**Volume per atom of HfTi2MoC4 (C2/m) as a function of strain along [010] under uniaxial stress**

The aim is to set the strain along [010] under uniaxial stress so that HfTi2MoC4 (C2/m) reaches a volume per atom of 10.258 Å³, to within 0.010 Å³. Calculations with LDA in SIESTA 5.4.2 are used for this. Calculations can be run at -2.4, -1.2, 0, +1.2 and +2.4 %, and at no other setting.

At 0 %, the starting point, the value is 10.329 Å³.

The result so far is too high. Physics gives a guide here: stretching a crystal usually gives it more volume. Following it, we choose -1.2 % and obtain 10.263 Å³.

This is within the tolerance, so the search ends.